We search for the pressure that brings the change in volume per atom of BaSrZrHfO6 (P2/m) to −4.4 %. The tolerance is 0.2 %. All runs use PBE in the unnamed code. The settings available for runs are 2, 4, 6 and 8 GPa, and no others.

The search begins with a run at 6 GPa, which gives −3.7 %.

The value is above the target. The direction is not yet known, so a second run follows at 2 GPa. It gives −1.3 %.

Drawing a straight line through the last two results gives about 7.2 GPa. The nearest setting we can use is 8 GPa. There the value is −4.8 %.

The target of −4.4 % lies between the results for 6 GPa and 8 GPa. Neither result is within the tolerance. The closer one is 8 GPa, with −4.8 %. A straight line between the two results reaches the target at about 7.3 GPa.